## A screen of crystals that contain mercury for a given longitudinal speed of sound

The question here is which of the 9 crystals that contain mercury comes to a longitudinal speed of sound of 2.77 km/s, to within 0.08 km/s. Calculations are done one candidate at a time, with SevenNet-0 in SevenNet 0.13.0. The table below lists the mean nearest-neighbour distance of each candidate, taken from earlier calculations.

| candidate | structure | mean nearest-neighbour distance (Å) |
|---|---|---|
| Cd7HgTe2S6 | P3m1 | 2.61 |
| ZnHgSe2 | P3m1 | 2.55 |
| TaHgO3 | cubic perovskite | 2.18 |
| Mg7HgTe2S6 | P3m1 | 2.51 |
| LiHgPO4 | Pnma | 1.75 |
| Hg3TeS2 | P3m1 | 2.63 |
| Zn5HgSe2S4 | P3m1 | 2.39 |
| Hg3TeSeS | P3m1 | 2.68 |
| Be3HgSe2S2 | P3m1 | 2.20 |

Earlier work on crystals that contain mercury suggests that their mean nearest-neighbour distances and longitudinal speeds of sound mostly move in opposite directions, a larger mean nearest-neighbour distance going with a lower longitudinal speed of sound. That guided the selection here. The first candidate is Mg7HgTe2S6, with a longitudinal speed of sound of 4.54 km/s. With the result too high, the next choice is Hg3TeSeS, which has a larger mean nearest-neighbour distance (2.68 Å). The calculation gives 2.61 km/s. Taking the last two results as points on a straight line places the target at a mean nearest-neighbour distance near 2.67 Å. With 2.63 Å, Hg3TeS2 is the nearest remaining candidate. It gives 2.66 km/s. The value is below the target, so Cd7HgTe2S6 is chosen for its smaller mean nearest-neighbour distance of 2.61 Å. Its result is 3.42 km/s. The search ended without a match. On the results gathered and the rule that guided the search, the wanted crystal should have a mean nearest-neighbour distance between 2.61 Å and 2.63 Å, but none of the untried candidates falls in that range. The closest result was that of Hg3TeS2, at 2.66 km/s.